# Finding, among crystals of space group R-3m that contain chlorine, a crystal that meets a required density

This section follows a search among 10 crystals of space group R-3m that contain chlorine for a density of 5.91 g/cm³, within 0.10 g/cm³, in which the candidates are calculated one at a time with PBE in the unnamed plane-wave code.

The table below lists the mean atomic mass, already known, for each of the candidates.

| candidate | mean atomic mass (u) |
|---|---|
| Zr2Cl | 72.63 |
| HfCl5 | 59.29 |
| Al3Cl | 29.10 |
| KCl2 | 36.67 |
| Si2Cl | 30.54 |
| WCl | 109.65 |
| Ag2BrCl | 82.77 |
| K2ICl | 60.14 |
| Sr2FeCl | 66.63 |
| Rb2ClF | 56.35 |

In earlier results for crystals of space group R-3m that contain chlorine, the mean atomic mass and the density have mostly risen together, so that a higher mean atomic mass points to a higher density. This serves as a guide for the search.

A first calculation, for Al3Cl, gives 2.37 g/cm³. To raise the result, a crystal with a higher mean atomic mass is chosen, namely Zr2Cl at 72.63 u, and it yields 4.93 g/cm³. A straight line through the last two results puts the target at a mean atomic mass of about 89.29 u. Of the candidates left, Ag2BrCl comes nearest, with 82.77 u, and it gives 5.85 g/cm³. The value lies within the tolerance, so this is the crystal the search was meant to find.